### The pressure required for a chosen lattice parameter c in K2TeOF4 (Cmcm)

The lattice parameter c of K2TeOF4 (Cmcm) depends on the pressure. We seek the setting that gives 6.43 Å, within 0.03 Å, using calculations with r2SCAN in VASP 6.6.1. Only the settings 0, 5, 10 and 20 GPa may be used for runs. Intermediate values are not accessible.

A first calculation at 0 GPa gives a value of 6.62 Å. As the value found so far is too high and pressure usually shortens the lattice parameters, the search continues with 5 GPa. The result at this setting is 6.41 Å. The result therefore meets the target within the tolerance. In total, two runs were needed.